The question is: what pressure brings the volume per atom of Ta3Nb2Ru3 (R-3m) to 16.886 Å³, to within 0.040 Å³? The calculations use PW91 in SIESTA 5.4.2. Runs can be done at 0, 3, 6 and 12 GPa, and at no other setting.

We start at 12 GPa. The result is 16.063 Å³. At this point the result is too low. It is known that pressure lowers the volume per atom. Applying this, the next setting is 6 GPa, and the run gives 16.457 Å³. A linear estimate from the last two runs puts the target near -0.5 GPa. We use the closest available setting, 0 GPa. It gives 16.904 Å³. No further runs are needed, because this value is within the tolerance. In total, the search took three runs.